The work function as a selection criterion for films with (010) faces that contain carbon

Which of 13 films with (010) faces that contain carbon has a work function of 3.47 eV, within 0.08 eV? The work function is calculated for one candidate at a time with PBE in VASP.

Before the search starts, the mean nearest-neighbour distance of the candidates is already available from earlier calculations. The values are collected here.

\begin{tabular}{lrrr}
\hline
candidate & crystal structure & film & mean nearest-neighbour distance (Å) \\
\hline
Zr2HfCN2(010) & Immm & 6.9 Å & 2.2348 \\
Si2C(010) & C2/m & 4.8 Å & 1.7414 \\
Hf3CN2(010) & Immm & 4.6 Å & 2.2031 \\
SiC(010) & Cm & 4.2 Å & 1.6817 \\
Nb2WCN2(010) & Amm2 & 13.3 Å & 2.1777 \\
ZrTa4C5(010) & Immm & 4.5 Å & 2.1697 \\
ZrTiC2(010) & Pmmn & 6.8 Å & 2.1991 \\
Hf5NbC6(010) & C2/m & 14.7 Å & 2.2359 \\
Ta2NbC3(010) & Immm & 9.0 Å & 2.1385 \\
Ta2NbCN2(010) & Amm2 & 9.2 Å & 2.0585 \\
Mo2C(010) & Pbcn & 6.1 Å & 2.0750 \\
ZrCS(010) & C2/m & 5.4 Å & 1.9414 \\
TaW2CN2(010) & Amm2 & 13.2 Å & 2.1579 \\
\hline
\end{tabular}

Among films with (010) faces that contain carbon, a larger mean nearest-neighbour distance has mostly gone together with a smaller work function in earlier results. The search uses this as a guide. Mo2C(010) is calculated first, and its work function is 4.17 eV. The value is too high, so the search turns to a larger mean nearest-neighbour distance: Hf5NbC6(010), at 2.2359 Å, gives 3.37 eV. The straight line through the two latest results reaches the target at a mean nearest-neighbour distance near 2.2158 Å, so Hf3CN2(010), at 2.2031 Å the nearest remaining choice, is calculated next. It gives 2.63 eV. The rule of thumb fails for Hf3CN2(010), whose result moved away from the target. The mean nearest-neighbour distance is not all that counts, and further candidates are tried. Since the value is too low, the next crystal should have a smaller mean nearest-neighbour distance. The choice is Ta2NbC3(010), at 2.1385 Å, and it yields 3.52 eV. That is within the tolerance, so this is the crystal the search was meant to find.